Biaxial strain in the plane normal to [001] and the pressure of Pd (fcc)

At which biaxial strain in the plane normal to [001] does the pressure of Pd (fcc) reach −1.4 GPa, within 0.1 GPa? PBE calculations in the unnamed code are used to find out. Runs are available only at -0.52, -0.37, +1.86 and +4.55 %.

A first calculation at +4.55 % yields −2.4 GPa. The result so far is too low. Since stretching a crystal lowers the pressure in it, the next run uses −0.37 %, which gives 0.3 GPa. The last two results, joined by a straight line, point to about +2.73 %. We run the nearest available setting, +1.86 %, and obtain −1.4 GPa. This is within the tolerance, and the search ends.